### Pressure as a control on the band gap of SrTiO3 (cubic perovskite)

Our target is a band gap of 4.001 eV for SrTiO3 (cubic perovskite), within 0.005 eV. We vary the pressure and calculate each setting with GLLB-SC in GPAW. The structures come from an earlier relaxation with PBEsol. We restrict the search to 0, 2, 4 and 6 GPa, since these are the only settings at which a run is possible.

We begin at 0 GPa, which gives 3.936 eV. Our first choice is the setting at one end of the range, and the result is too low. Only one side is left to search. We continue with 2 GPa, which gives 3.970 eV. If we draw a straight line through the last two results, it hits the target near 3.8 GPa. At 4 GPa, the nearest setting, we obtain 4.003 eV. We are now within the tolerance, so no further run is needed. The search takes three runs in total.